### Matching a wanted maximum zone-centre phonon frequency without LO shift for GaInSb2 (R3m) by adjusting the pressure

We want the pressure at which GaInSb2 (R3m) has a maximum zone-centre phonon frequency without LO shift of 231 cm⁻¹, to within 2 cm⁻¹. The runs use MACE-MPA-0 in MACE. The available settings are 0, 2, 4 and 8 GPa. There are no runs at any other setting.

The first calculation, at 0 GPa, yields 194 cm⁻¹.

Too low at an extreme setting means the search can only move one way. The next run uses 2 GPa and returns 205 cm⁻¹.

Draw a straight line through the last two points: it hits the target near 6.7 GPa. We take 8 GPa, the closest setting, and get 230 cm⁻¹.

That is close enough to 231 cm⁻¹, within the tolerance, so the search ends after three runs.